Which of 15 crystals of two elements has a band gap of 0.64 eV, within 0.10 eV? Calculations with AM05 in ABINIT 10.8.3, one candidate at a time, can find out. These values rest on structures that had already been relaxed with a different method, PBEsol.

The mean atomic mass of every candidate is already known and is listed below.

```
candidate    structure  mean atomic mass (u)
HfH2            I4/mmm                    60
MgS          rock salt                    28
InSb              Immm                   118
FeCo         CsCl type                    57
GaP           wurtzite                    50
InP        zinc blende                    73
MgTe         rock salt                    76
HgSe          wurtzite                   140
PtRh            P4/mmm                   149
GeO2            P3_121                    35
GeC           wurtzite                    42
TiO2            P3_121                    27
HfBr2         fluorite                   113
CdSe          wurtzite                    96
Nb5W              P2/m                   108
```

A useful pattern holds for crystals of two elements in earlier results: a higher mean atomic mass mostly comes with a smaller band gap.

Starting with MgS, the calculation gives 2.78 eV. Since the value is above the target, CdSe follows, its mean atomic mass of 96 u being higher. It returns 0.62 eV. This is the crystal the search was looking for, found after two runs.